The question addressed here is the biaxial strain in its plane needed for the mean nearest-neighbour distance of In2TeSe (single layer) to reach 2.773 Å within 0.002 Å. It is answered by MACE-MPA-0 calculations run in MACE. Calculations are available only at -1, 0, +1 and +2 %.

The first run, at 0 %, gives 2.767 Å. So far the value is too low. It is known that stretching a crystal usually moves its atoms apart. The next run accordingly used +2 % and obtained 2.783 Å. A linear estimate from the last two runs places the target near +0.8 %. The closest setting that can be used is +1 %, and it yields 2.776 Å. Between 0 % and +1 % no further setting is available, and neither of their results lies within the tolerance of the target value. The target, 2.773 Å, would be reached at about +0.7 % on a straight line between them. The closest result is that of +1 %, 2.776 Å.